# Pressure as a control parameter for the mean nearest-neighbour distance of CdSnSeS (P4/mmm)

Calculations with PBE in VASP 6.6.1 are used to locate the pressure at which CdSnSeS (P4/mmm) has a mean nearest-neighbour distance of 2.798 Å, within 0.003 Å. Calculations are available only at 0, 1, 2, 3 and 4 GPa.

The initial run is made at 0 GPa and gives 2.851 Å. So far the value is too high. It is known that pressure usually brings the atoms closer together. The next run accordingly used 1 GPa and obtained 2.837 Å. A straight line through the previous two results crosses the target at about 3.8 GPa. Taking the nearest available setting, 4 GPa, yields 2.799 Å. The result is close enough to 2.798 Å to lie within the tolerance, so the search stops here.